### Controlling the volume per atom of MoPbO3 (cubic perovskite) through the pressure

To determine the pressure at which MoPbO3 (cubic perovskite) attains a volume per atom of 12.737 Å³, within 0.020 Å³, a series of PBE calculations was carried out in Quantum ESPRESSO 7.5. Only the settings 0, 2, 4 and 6 GPa can be examined, as the runs are restricted to these values.

The first calculation, at 0 GPa, gives 12.985 Å³. Because pressure lowers the volume per atom, a result that is too high points to the side of the range where 2 GPa lies, and the run at that setting gave 12.851 Å³.

According to a linear estimate from the last two runs, the target lies near 3.7 GPa. At 4 GPa, the nearest setting available, the calculation yields 12.724 Å³. This is close enough to the target of 12.737 Å³, and the search ended after three runs.